Selecting from crystals of space group Fm-3m by volume per atom

Using PBEsol+D3 in SIESTA, the volume per atom is calculated for candidates from 10 crystals of space group Fm-3m in turn until one lies within 1.00 Å³ of 16.25 Å³. The candidates and their known mean atomic mass are as follows.

| candidate | mean atomic mass (u) |
|---|---|
| Cs2AgSbCl6 | 70.81 |
| K6I3N | 62.93 |
| Rb2SnBr6 | 85.45 |
| Rb2NaAlF6 | 33.49 |
| Rb2SnCl6 | 55.82 |
| Cs2SnI6 | 127.33 |
| Cs2SiF6 | 45.32 |
| Ca6GeSnO2 | 46.38 |
| KLaSn2O6 | 51.14 |
| K2AgSbCl6 | 52.05 |

To steer the search, the trend from earlier results for crystals of space group Fm-3m is used. Where the mean atomic mass is higher, the volume per atom is mostly larger as well.

The search starts with KLaSn2O6, which gives 13.46 Å³.

To bring the value up, Rb2SnCl6 is calculated next, with a higher mean atomic mass of 55.82 u. It yields 28.36 Å³.

To bring the value down, K2AgSbCl6 is calculated next, with a lower mean atomic mass of 52.05 u. It yields 27.72 Å³.

The search ends without a match. Judging from the results so far and the rule guiding the search, the wanted crystal should have a mean atomic mass between 51.14 u and 52.05 u, but none of the remaining candidates falls in that range. The closest result was that of KLaSn2O6, at 13.46 Å³.